Target: a minimum direct gap of 2.40 eV, within 0.05 eV, among 9 crystals of space group P3m1 that contain phosphorus. Method: TPSS in VASP 6.6.1, one candidate per run. The following values of formation energy come from earlier calculations on the candidates.

```
candidate   formation energy (eV/atom)
Al2Ga3InP6                       −0.43
MgCd2AsP                         −0.24
AlSbAsP                          −0.11
B6Sb5P                            0.34
Al3As2P                          −0.54
Al6SbP5                          −0.51
Al3Sb2P                          −0.22
Al2InAsP2                        −0.43
AlInAsP                          −0.34
```

For crystals of space group P3m1 that contain phosphorus, earlier results suggest that the formation energy and the minimum direct gap mostly move in opposite directions. Candidates with a higher formation energy are therefore expected to have a smaller minimum direct gap.

We start with Al2Ga3InP6. Its minimum direct gap comes out as 1.08 eV. Because the last result falls short of the target, Al3As2P is taken next for its lower formation energy of −0.54 eV/atom. Its result is 2.38 eV. The deviation is within the tolerance. The crystal sought has therefore been found after two runs.